**Selection among crystals of space group P2_1/c that contain oxygen by density**

A crystal with a density of 5.661 g/cm³ within 0.050 g/cm³ is sought among 9 crystals of space group P2_1/c that contain oxygen. The calculations, performed one candidate at a time, employ PBE in GPAW. Known values of mean atomic mass for the candidates are given below.

| candidate | mean atomic mass (u) |
|---|---|
| Sr2ZrHfO6 | 54.09 |
| Ge2O3 | 38.65 |
| Na2TaSbO6 | 44.47 |
| VO2 | 27.65 |
| ScNbO4 | 33.64 |
| NbWO4 | 56.79 |
| SiGeO4 | 27.45 |
| ZrO2 | 41.07 |
| NbNO | 40.97 |

Among crystals of space group P2_1/c that contain oxygen, previous calculations indicate that a higher mean atomic mass generally accompanies a higher density, and the selection is made accordingly. For the first candidate, ZrO2, the calculation yields 5.722 g/cm³. The value lies above the target. The next candidate, NbNO, has a lower mean atomic mass of 40.97 u and gives 6.305 g/cm³. For NbNO, the value departed from the target against expectation, so the mean atomic mass alone does not determine the outcome. The search proceeds nonetheless. With the result too high, Ge2O3 is selected for its lower mean atomic mass (38.65 u). Its calculated value is 5.644 g/cm³. This crystal is therefore the one sought, and the search ends after three runs.